Our aim was to tune the pressure until the lattice parameter c of KLaSn2O6 (P4/mmm) came within 0.01 Å of 8.19 Å. All runs were done in VASP with PBE. The runs were limited to 0, 2.5, 5, 7.5 and 10 GPa, so no other settings were available to us.

The run at 0 GPa comes out at 8.27 Å. Our current value is too high. From physics we expect that pressure usually shortens the lattice parameters. Following that, we chose 5 GPa, and it gave 8.18 Å. This meets the target of 8.19 Å within the tolerance, which ends the search. Between the runs we made, exactly 8.19 Å should be reached near 4.44 GPa.